The question for this entry: at which biaxial strain in the (110) plane does the strain normal to the plane of In2Ge2O7 (Fd-3m) reach 0.75 %, within 0.10 %? We answer it with MACE-MPA-0 calculations in MACE 0.3.16. The setup allows runs at -1, -0.5, +0.5 and +1 % and at nothing in between.

Our first setting is -1 %. It gives 0.98 %.

The current result is too high. It helps to recall that a crystal that is stretched in a plane usually gets thinner across it. Following that, we moved to -0.5 %, with a result of 0.48 %. The search ends without a match. The target of 0.75 % lies between the results for -1 % and -0.5 %, which are neighbouring settings, but neither result is within the tolerance. The closer one is -1 %, with 0.98 %. A straight line between the two results reaches the target at about -0.77 %.